At which biaxial strain in the (0001) plane does the volume per atom of GaCuO2 (R-3m) reach 11.27 Å³, within 0.03 Å³? You answer this with PBEsol calculations in VASP 6.6.1. You can run the calculation only at -1, 0, +1 and +2 %.

The first run, at 0 %, gives 10.94 Å³. So far the result is too low. We know that stretching a crystal usually gives it more volume. This tells us which side to search, and the next run uses +1 %, which gives 11.11 Å³. From a linear estimate, the target lies at about +1.9 %. You run the nearest setting, +2 %, which gives 11.29 Å³. That meets the target within the tolerance. The search ends here, after three runs.